This memo records a search for the biaxial strain in the (0001) plane at which Li3N (P6/mmm) reaches an in-plane stress of −0.8 GPa, give or take 0.2 GPa. All runs use SevenNet-l3i5+D3(BJ) in SevenNet 0.13.0. For this check, calculations are possible at -1, -0.5, +0.5 and +1 % only, and I cannot add intermediate settings.

The first run, at +0.5 %, gives 0.9 GPa. Status: the value is too high. From physics, more stretching needs more tensile stress. I therefore ran −0.5 % next, which returned −0.9 GPa. This is close enough to the target of −0.8 GPa, and the search ends after two runs. An interpolation between the runs puts the exact value of −0.8 GPa at about −0.444 %.